### Screening crystals of the WC type for a chosen basal-plane thermal expansion coefficient at 300 K

Which of these 14 crystals of the WC type has a basal-plane thermal expansion coefficient at 300 K of 8.88 ×10⁻⁶/K? We accept anything within 0.40 ×10⁻⁶/K and check candidates one by one with PBEsol calculations in VASP. Each candidate's shear modulus is already known from earlier calculations, and the table collects them:

| candidate | shear modulus (GPa) |
|---|---|
| VN | 279.8 |
| VSe | 100.3 |
| AlCu | 52.7 |
| WP | 152.3 |
| LiIr | 67.2 |
| TaC | 146.6 |
| CdPt | 51.6 |
| MoC | 258.6 |
| TiS | 112.2 |
| RuMo | 130.2 |
| MoP | 145.7 |
| CuPt | 82.6 |
| LiPd | 38.7 |
| AlNi | 77.2 |

To choose the next candidate, we lean on earlier results for crystals of the WC type, which show that those with a higher shear modulus mostly have a smaller basal-plane thermal expansion coefficient at 300 K. First up is TiS, with a basal-plane thermal expansion coefficient at 300 K of 8.30 ×10⁻⁶/K. This is below the target. The next crystal is CuPt, whose shear modulus of 82.6 GPa is lower. It gives 8.79 ×10⁻⁶/K. That matches the target of 8.88 ×10⁻⁶/K, and we can stop after two runs.